## Selecting crystals that contain tantalum by density of states near the Fermi level

Calculations with PBEsol in Quantum ESPRESSO, done one candidate at a time, are used to find which of 12 crystals that contain tantalum has a density of states near the Fermi level of 0.82 states/eV per atom within 0.04 states/eV per atom.

For every candidate the mean atomic mass is already available:

| candidate | structure | mean atomic mass (u) |
|---|---|---|
| TaVCN | P4/mmm | 64 |
| TiTaCo2Ru2 | Imm2 | 91 |
| TiTa4VC4 | C2/m | 87 |
| Ta6AlPt | Pm-3 | 163 |
| TaAlCoRu | P4mm | 92 |
| TiTaCu2 | Heusler | 89 |
| TaCo4Ir2W | Amm2 | 123 |
| Ta3NbC4 | C2/m | 85 |
| TaNbAl6 | C2/m | 54 |
| TaCo2Rh | P4/mmm | 100 |
| ZrTaNb2N4 | P3m1 | 64 |
| TiTa3C4 | Pm-3m | 80 |

The choice is guided by earlier results for crystals that contain tantalum: those with a higher mean atomic mass mostly have a higher density of states near the Fermi level.

The first candidate is Ta3NbC4, with a density of states near the Fermi level of 0.33 states/eV per atom. Since the result falls short of the target, TaCo2Rh follows, its mean atomic mass being higher at 100 u. The result is 0.81 states/eV per atom. With this result, the crystal sought has been found, and the search stops after two runs.